The question is at which biaxial strain in the (0001) plane the volume per atom of MoSe2 (P6_3/mmc) comes to 21.25 Å³, within 0.06 Å³. It was answered by calculations with rev-vdW-DF2 using CP2K. Runs are restricted to the settings -2, -1, 0, +1 and +2 %.

The search was begun at 0 %, where 20.90 Å³ was obtained. Because stretching a crystal usually gives it more volume, a value that is too low indicates on which side the next setting should lie. Accordingly, +2 % was tried, with a result of 21.54 Å³. According to a straight line through the two latest results, the target lies at about +1.1 %. At +1 %, the nearest possible setting, 21.22 Å³ was obtained. This lies within the tolerance, and the search was ended after three runs.